The aim is to find the biaxial strain in the (10-10) plane at which Mo4Te6SeS (P3m1) has a density of 7.252 g/cm³, within 0.020 g/cm³. Each run is a rev-vdW-DF2 calculation in VASP. A run can be set up at 0, +1, +2 and +3 %, but not at any other setting.

Starting at 0 %, the calculation gives 7.368 g/cm³. The current result is too high, and stretching a crystal usually lowers its density. The search therefore continues with +2 %, which gives 7.126 g/cm³. Drawing a straight line through the last two results puts the target near +1.0 %. The next run is at +1 %, the nearest setting available, and gives 7.245 g/cm³. That lies within the tolerance around the target of 7.252 g/cm³. The search stops here.

For reference, the runs described so far are listed below in their original order.

| strain (%) | density (g/cm³) |
|---|---|
| 0 | 7.368 |
| 2 | 7.126 |
| 1 | 7.245 |